Which of the single layers comes closest to a target ionisation energy?

Among 12 single layers, one with an ionisation energy of 5.8 eV, within 0.1 eV, is to be found. Candidates are calculated one by one with LDA in GPAW 26.7.0. These calculations start from structures that had already been relaxed with PBE+D3(BJ). We start from known values. The band gap of each candidate has been calculated before, and the table shows the results.

```
candidate    band gap (eV)
Sb4Se3S3              0.51
YBiI6                 2.97
Zr2Se3S               0.25
BiSb5Te6Se3           0.69
MgHgI4                1.92
Zr2Hf2Se3S5           0.43
LiGaCl4               3.10
HfPt2Se6              0.63
MgCl2                 5.82
PtS2                  1.74
P2S3                  2.09
Zr2HfSe6              0.23
```

We can be guided by a trend seen before in single layers: those with a larger band gap mostly have a higher ionisation energy.

For the first candidate, Zr2Hf2Se3S5, we obtain an ionisation energy of 6.0 eV.

Since the value is too high, we look for a smaller band gap. Zr2HfSe6, at 0.23 eV, gives 5.6 eV.

The value falls short, which points to a crystal with a larger band gap. For Zr2Se3S (band gap 0.25 eV) the calculation yields 5.8 eV.

That matches the target of 5.8 eV, and the search is complete.